Calculations with PBE in GPAW serve to find the shear strain between [001] and [110] at which the minimum direct gap of Cd4Te3Se (P-43m) equals 0.49 eV within 0.01 eV. Structural relaxation had been carried out separately, with PBEsol. Runs could be performed at 0, +1.8, +3.6 and +5.4 % and at no other settings.

A first calculation at +1.8 % gives 0.57 eV. With the value too high and only one run so far, a second run at +5.4 % is needed. It yields 0.49 eV. The search thus ends after two runs, the target of 0.49 eV being met within the tolerance.